## Finding the strain along [0001] under uniaxial stress that gives Cr3Mo3Si2 (R32) the wanted mean nearest-neighbour distance

This entry searches for the strain along [0001] under uniaxial stress at which the mean nearest-neighbour distance of Cr3Mo3Si2 (R32) is 2.3914 Å, allowing 0.0020 Å. r2SCAN calculations in VASP supply the values. For reference, the settings that can be run are -3, -1.5, 0, +1.5 and +3 %. Values in between cannot be computed directly.

At 0 % the result is 2.4077 Å.

So far the result is too high. It is known that stretching a crystal usually moves its atoms apart. That points to -3 % as the next setting, and it gives 2.3903 Å.

The target of 2.3914 Å is now met within the tolerance, so the search ends after two runs.

By interpolation, the value would be exactly 2.3914 Å near -2.81 %.